The question was at which share of S replaced by Se the volume per atom of InS (Pnnm) came to 24.912 Å³, within 0.100 Å³. This was answered by PET-MAD-S 1.6+D3(BJ) calculations in UPET 0.3.1. We could run the calculations at 0, 25, 50, 75 and 100 %, and at no other settings.

The first run, at 50 %, gave 25.241 Å³. Too high. With only one point the direction was not known, so a second run followed at 25 %, giving 24.539 Å³. The search ended without a match. The target, 24.912 Å³, lay between the results for 25 % and 50 %, two neighbouring settings, yet both missed it by more than the tolerance. 50 % came closest at 25.241 Å³. Linear interpolation put the target at roughly 38 %.